The aim here is to find the pressure that gives Nb3V2N5 (R-3m) a volume per atom of 10.00 Å³, within 0.01 Å³. I ran the calculations with PBE in CP2K. Runs can be done at 0, 2, 4 and 6 GPa and at no other setting.

I started at 4 GPa, which gave 9.87 Å³.

The value so far is too low. Since pressure lowers the volume per atom, I moved to 0 GPa, which gave 10.00 Å³.

Since this lies within the tolerance, no further runs were needed. The search took two runs in total.